The question addressed is which of 9 crystals that contain tellurium has an effective electron mass of 0.33 mₑ, within 0.02 mₑ. The effective electron mass is calculated one candidate at a time with MS2 in GPAW 26.7.0. All calculations were performed on structures previously relaxed with PBE.

The band gap of each candidate, as known from earlier calculations, is listed in the following table.

| candidate | structure | band gap (eV) |
|---|---|---|
| Mg3Zn2CdTe6 | P3m1 | 1.4 |
| KLiTe2H2 | Pm | 2.8 |
| Na2Sb2TeS3 | Cm | 1.0 |
| Y2MgTe4 | P-6m2 | 1.3 |
| MgZnCdTe3 | P3m1 | 1.2 |
| BaSrTeO | P4/mmm | 1.5 |
| Mg5HgTe4Se2 | P3m1 | 1.0 |
| AlGaAg2Te4 | I-4 | 0.9 |
| Na2BiSbTeS3 | Cm | 1.0 |

The selection is guided by a trend seen in earlier results for crystals that contain tellurium: where the band gap is larger, the effective electron mass is mostly larger as well. A first calculation was made for Mg3Zn2CdTe6, giving 0.13 mₑ. To bring the result up, a candidate with a larger band gap is needed. The next calculation is for BaSrTeO, with a band gap of 1.5 eV, and gives 0.33 mₑ. This crystal is therefore taken to be the one sought, and the search is concluded after two runs.